Tuning the band gap of AgC2N3 (Cmcm) by strain along [001] under uniaxial stress

The band gap of AgC2N3 (Cmcm) is to be brought to 2.643 eV, within 0.010 eV, by choosing the strain along [001] under uniaxial stress. The calculations use the unnamed code with PBEsol. Calculations can be done at -1, 0, +1 and +2 % and at no other setting.

Starting at −1 %, the result is 2.710 eV.

A value that is too high at the outermost setting leaves a single direction open. The search therefore continues with 0 % and obtains 2.642 eV.

This is within the tolerance, and the search ends.

Interpolation between the runs places an exact value of 2.643 eV at about −0.01 %.